Let's find a crystal among 9 crystals with the half-Heusler structure that contain tin whose bulk modulus is 60.52 GPa, within 3.00 GPa. We run UPET with PET-OMAD-S on one candidate at a time. Here is the formation energy for each candidate, known from earlier calculations:

| candidate | formation energy (eV/atom) |
|---|---|
| MgCuSn | -0.20 |
| ScCuSn | -0.61 |
| HfPdSn | -0.76 |
| ScAuSn | -0.83 |
| MgAgSn | -0.20 |
| ScAgSn | -0.51 |
| MgZnSn | -0.13 |
| LiAlSn | -0.19 |
| ZrPdSn | -0.83 |

Earlier results for crystals with the half-Heusler structure that contain tin show that those with a higher formation energy mostly have a lower bulk modulus, and we use this to guide the choice.

First up is ZrPdSn, with a bulk modulus of 123.13 GPa. Too high. MgAgSn, whose formation energy is -0.20 eV/atom, is higher in formation energy and gives 60.06 GPa. That settles it: this is the crystal we were looking for, found after two runs.